### A worked search: defect formation energy across tantalum vacancies in crystals that contain nitrogen

This example shows how to search 8 tantalum vacancies in crystals that contain nitrogen for a defect formation energy of 1.34 eV, to within 0.20 eV, by calculating the defect formation energy of one candidate at a time with r2SCAN in VASP. Before we begin, it helps to look at the outward shift of the neighbours of each candidate, known from earlier calculations.

```
candidate  crystal structure                                      defect  mean outward shift of neighbours (Å)
Ta4NbN5                P-6m2  Ta vacancy (site 2 of 2), cell of 39 atoms                                   0.1
Ta3CN2                  Pmm2  Ta vacancy (site 1 of 4), cell of 23 atoms                                   0.2
NaTaN2                  R-3m                Ta vacancy, cell of 27 atoms                                   0.2
TaMoN2              P6_3/mmc                Ta vacancy, cell of 31 atoms                                   0.1
TaVN                  P4/nmm                Ta vacancy, cell of 23 atoms                                   0.1
TaWMo2N4                P2/m                Ta vacancy, cell of 31 atoms                                   0.0
TaNbN2                    Cm  Ta vacancy (site 1 of 2), cell of 23 atoms                                   0.1
Ta2WMoN4                P3m1  Ta vacancy (site 2 of 2), cell of 31 atoms                                   0.0
```

A helpful pattern from earlier results on tantalum vacancies in crystals that contain nitrogen is that a larger outward shift of the neighbours usually comes with a higher defect formation energy. We follow it when choosing.

1. Our first calculation is for the Ta vacancy in TaMoN2, and it gives 3.42 eV.
2. The result is above the target, so the next candidate should have a smaller outward shift of the neighbours. We choose the Ta vacancy in TaWMo2N4, with 0.0 Å, and get 1.47 eV.

That falls within the tolerance, so the search among the crystals is complete.